For AgGaS2 (I-42d), the task is to find the share of S replaced by Se at which the volume per atom comes to 22.399 Å³, give or take 0.200 Å³. The runs were done with PBEsol in VASP. Keep in mind that we can only run the calculations at 0, 25, 50, 75 and 100 %, so the answer has to be one of those settings.

I started at 25 %, which gives 21.698 Å³. Since the result falls short and one run says nothing about the direction, the next step is simply a test at 75 %. That gives 23.292 Å³.

A linear estimate from the last two runs suggests 47 %. I ran the nearest available setting, 50 %, and got 22.495 Å³. That is close enough to 22.399 Å³, so no further runs were needed.